**Finding the thickness of a film with (110) faces at which TiN (rock salt) reaches a target mean nearest-neighbour distance**

At which thickness of a film with (110) faces does the mean nearest-neighbour distance of TiN (rock salt) reach 1.999 Å, within 0.002 Å? This question is answered by calculations with PBEsol in Quantum ESPRESSO. The setup permits calculations at 5.9, 7.4, 8.9 and 10.4 Å, and no other values can be chosen.

Starting at 8.9 Å, the value comes out as 2.032 Å. Too high so far. To find out which way the value moves, we try 10.4 Å and obtain 2.043 Å. The value has moved the wrong way. Going to the other side, the run at 5.9 Å gives 2.000 Å. Since this is within the tolerance, the search is complete.